This section determines the biaxial strain in the (11-20) plane at which the minimum direct gap of NaRhO2 (R-3m) reaches 1.244 eV, within 0.009 eV, using PBEsol calculations in VASP 6.6.1. Calculations are available only at the settings 0, +1, +2 and +3 %.

The opening run is made at +1 % and gives 1.320 eV. The result lies above the target. Since one run alone does not indicate the direction, a second run follows at +3 %, giving 1.218 eV. As +1 % and +3 % give results on either side of the target, the next setting is +2 %. It yields 1.264 eV. No available setting meets the target within the tolerance. The target of 1.244 eV lies between the results for the neighbouring settings +2 % and +3 %, but neither result is close enough. The nearest is +2 %, with 1.264 eV, and a linear interpolation between the two reaches the target at about +2.4 %.